# Ba2CaHf3O9 (Amm2): adjusting strain along [100] under uniaxial stress to reach a chosen volume per atom

At which strain along [100] under uniaxial stress does the volume per atom of Ba2CaHf3O9 (Amm2) come to 14.739 Å³, within 0.020 Å³? We answer this with PBE runs in VASP 6.6.1. We can run the calculations only at -2.4, -1.2, 0, +1.2 and +2.4 %.

The run at -1.2 % gives 14.433 Å³.

So far the value is too low, and stretching a crystal usually gives it more volume. This points to +1.2 % as the next setting. It gives 14.630 Å³.

Drawing a straight line through the last two points puts the target near +2.5 %. At +2.4 %, the nearest option, we obtain 14.734 Å³.

This meets the target of 14.739 Å³, so no further runs are needed.

All runs so far appear here in order:

```
strain (%)  volume per atom (Å³)
-1.2                      14.433
1.2                       14.630
2.4                       14.734
```